Search for a chosen minimum direct gap among crystals that contain tellurium

Which of 12 crystals that contain tellurium has a minimum direct gap of 2.77 eV, within 0.08 eV? The minimum direct gap is calculated for one candidate at a time, with HSE06@PBE in GPAW. Before the calculations, all structures were relaxed with PBE.

The mean atomic mass of each candidate is already known. It is listed below.

| candidate | structure | mean atomic mass (u) |
|---|---|---|
| Zn3Hg3TeSe3S2 | P31m | 102.2 |
| Zn2Cd4Te3Se3 | Cm | 100.0 |
| SnPb2Te2Se | Imm2 | 144.5 |
| Ge8Te3Se3S2 | Pmm2 | 79.1 |
| Cd3PbTe2Se2 | Pm | 119.7 |
| HfTeO4 | Cmmm | 61.7 |
| MgZn5Hg2Te8 | P3m1 | 110.8 |
| Zn3TeSeS | Cm | 72.5 |
| Mg3Zn5Te8 | Pm | 88.8 |
| Ca2YInTe5 | P2_1 | 102.4 |
| SiTeO4 | Cmmm | 36.6 |
| Li3TaTe4O12 | P1 | 45.2 |

For crystals that contain tellurium, earlier results link a higher mean atomic mass with a smaller minimum direct gap in most cases. The choice of the next candidate followed this rule.

Li3TaTe4O12 is calculated first. Its minimum direct gap comes out as 4.39 eV. The result is too high. The next crystal, Zn2Cd4Te3Se3, has a higher mean atomic mass of 100.0 u. It yields 1.17 eV. By a linear estimate, the target lies at a mean atomic mass of about 72.8 u. The nearest candidate left is Zn3TeSeS (72.5 u). It gives 1.83 eV. This lies below the target. A lower mean atomic mass is needed. HfTeO4 has 61.7 u and gives 2.80 eV. This crystal is the one sought. The search needed four runs in total.